The goal is the thickness of a film with (001) faces at which MgO (rock salt) has an electron affinity of 1.736 eV, to within 0.020 eV. Each run uses PBE in Quantum ESPRESSO. The choice of setting is limited to 4.3, 8.5, 12.8 and 17 Å.

The first setting tried is 4.3 Å. It yields 1.983 eV. The value from the first run is too high. That run used an extreme setting, so every remaining setting lies on one side. We try 8.5 Å next and get 1.733 eV. This meets the target, 1.736 eV, within the tolerance. The search took two runs.